## Step by step: matching a target ionisation energy among films with (110) faces

Among 11 films with (110) faces, we look for one whose ionisation energy comes to 4.3 eV, allowing 0.1 eV either way. We calculate the ionisation energy with LDA in VASP, one crystal at a time. Before these calculations, the crystal structures had been relaxed with PBEsol. Earlier calculations give us the band gap of every candidate. These values are collected in the following table.

```
candidate     crystal structure    film  band gap (eV)
HfTiO4(110)              Pmc2_1   3.6 Å          3.724
SrSe(110)             rock salt  19.7 Å          1.625
CaH2(110)              fluorite   5.7 Å          1.118
Y2Si2O7(110)               C2/m  16.1 Å          4.157
LiAsSe2(110)               C2/m   5.4 Å          0.390
MgO(110)              rock salt   8.9 Å          2.053
Sc2InN3(110)             I4/mmm   6.8 Å          1.270
PtSnS4(110)                Imma   7.6 Å          0.474
NaPN2(110)                I-42d   7.0 Å          2.848
InN(110)            zinc blende   3.5 Å          1.149
ScN(110)              rock salt   9.5 Å          0.273
```

Earlier calculations on films with (110) faces show a trend that guides our choice: crystals of this kind with a larger band gap mostly have a higher ionisation energy.

First we take CaH2(110), for which the ionisation energy is 3.3 eV. Too low. So the next pick has a larger band gap. MgO(110), with 2.053 eV, gives 5.0 eV. From a straight line through the two most recent results, we aim for a band gap of about 1.668 eV. The nearest candidate left is SrSe(110), at 1.625 eV, and the calculation gives 4.3 eV. This lies close enough to 4.3 eV, so the search ends with this crystal after three runs.